A crystal with a set formation energy among crystals of space group I-42d

Which of 11 crystals of space group I-42d has a formation energy of −0.5619 eV/atom, within 0.0200 eV/atom? The formation energy is calculated with AM05 in VASP, one candidate at a time.

The table lists the known mean atomic mass of each candidate.

```
candidate  mean atomic mass (u)
GaCuS2                    49.35
CaSiAs2                   54.50
GaAgTe2                  108.20
Ga2GeS                    61.03
CdPbAs2                  117.36
KGaTe2                    91.01
Ga2GeSe                   72.76
MgSiAs2                   50.56
CdGeAs2                   83.72
CdSnAs2                   95.24
CdSiAs2                   72.58
```

For crystals of space group I-42d, earlier results show mean atomic mass and formation energy mostly rising together. A higher mean atomic mass therefore points to a higher formation energy.

For GaAgTe2, the first candidate, the formation energy comes out as −0.2506 eV/atom.

Above the target. Next is Ga2GeSe, whose mean atomic mass is lower at 72.76 u, giving −0.2714 eV/atom.

A lower mean atomic mass should lower the result, so GaCuS2 (49.35 u) follows and gives −0.5551 eV/atom.

That matches the target of −0.5619 eV/atom, so this is the crystal sought. The search ends after three runs.